Tuning the mean nearest-neighbour distance of AlBN2 (P-4m2) by shear strain between [001] and [100]

Question: at which shear strain between [001] and [100] does the mean nearest-neighbour distance of AlBN2 (P-4m2) reach 1.7076 Å, within 0.0010 Å? Calculations with r2SCAN in GPAW are used to answer it. Runs are available only at 0, +1.5, +3 and +4.5 %.

At +3 %, the starting point, the result is 1.6997 Å. Too low. With only one point the direction is unclear, so +4.5 % was tried next, giving 1.6922 Å. On a linear estimate the target lies at about +1.4 %. Running at the nearest available setting, +1.5 %, yields 1.7073 Å. Since this is within tolerance, the search ends after three runs.